Among 9 crystals of space group I-4, I want the one whose minimum direct gap comes to 2.60 eV within 0.10 eV. The minimum direct gap is calculated with revTPSS in VASP, candidate by candidate.

For each candidate the mean nearest-neighbour distance is already known from earlier calculations, as follows.

| candidate | mean nearest-neighbour distance (Å) |
|---|---|
| Ga4InAs5 | 2.4756 |
| LiAgB2O4 | 1.6817 |
| ZrHfTi2O8 | 1.9165 |
| LiAgB2Se4 | 2.2081 |
| AlGa4As5 | 2.4564 |
| ZrHfSi2O8 | 1.7429 |
| LiAgB2Te4 | 2.4006 |
| LiAgB2S4 | 2.0777 |
| ZrHfGe2O8 | 1.8634 |

I go by a trend from earlier results for crystals of space group I-4: the ones with a larger mean nearest-neighbour distance mostly have a smaller minimum direct gap.

I begin with LiAgB2O4 and get 3.30 eV.

That is above the target. I move to a larger mean nearest-neighbour distance and take ZrHfTi2O8 (1.9165 Å), which gives 3.30 eV.

Too high. I switch to a larger mean nearest-neighbour distance, choosing LiAgB2S4 at 2.0777 Å: 2.53 eV.

It matches 2.60 eV within the tolerance, so this is the crystal I wanted.